Finding the strain along [001] under uniaxial stress that gives NaLi2F3 (I4/mmm) a chosen transverse strain

The aim is to find the strain along [001] under uniaxial stress at which NaLi2F3 (I4/mmm) has a transverse strain of −0.50 %, to within 0.05 %. Each trial setting is calculated with PBE using VASP. Runs are available at -2, -1, +1 and +2 % and at no other settings.

The search opens with a run at −2 %, which gives 0.55 %.

The value obtained so far is too high. Since a crystal that is stretched in one direction usually shrinks across it, the next run uses −1 %, which gives 0.27 %.

Fitting a straight line through the last two runs, we expect the target near +1.8 %. The closest setting available is +2 %, and there the result is −0.48 %.

That meets the target: at +2 % the result is −0.48 %, found after three runs.